The question: which of 11 crystals that contain germanium has a band gap of 1.71 eV, within 0.10 eV? The band gap is calculated with PBEsol in ABINIT, for one candidate at a time.

We start from known values. Earlier calculations give the mean nearest-neighbour distance listed here for each candidate.

| candidate | mean nearest-neighbour distance (Å) |
|---|---|
| LiTlGe (half-Heusler) | 2.7849 |
| ZrGeO4 (R-3m) | 2.1131 |
| Ca3Ga3Ge2SnH3 (R3) | 2.0939 |
| Ru4Si3Ge (R3) | 2.3979 |
| Ti2SiGeO8 (Imm2) | 1.8369 |
| MgGeN2 (P3m1) | 1.8760 |
| HfGeO4 (P-42_1m) | 1.9319 |
| GeSe (rock salt) | 2.7805 |
| HfGe2SnO8 (I-4m2) | 1.8103 |
| Cu2GeTe3 (Imm2) | 2.5468 |
| Sr2HfGeO6 (Fm-3m) | 2.0864 |

Earlier results for crystals that contain germanium show a pattern. Those with a larger mean nearest-neighbour distance mostly have a smaller band gap. This guides our choice.

HfGeO4 comes first. Its band gap is 2.55 eV.

A larger mean nearest-neighbour distance should bring the value down. So we try ZrGeO4, at 2.1131 Å. The result is 1.74 eV.

This crystal meets the target of 1.71 eV. The search is complete.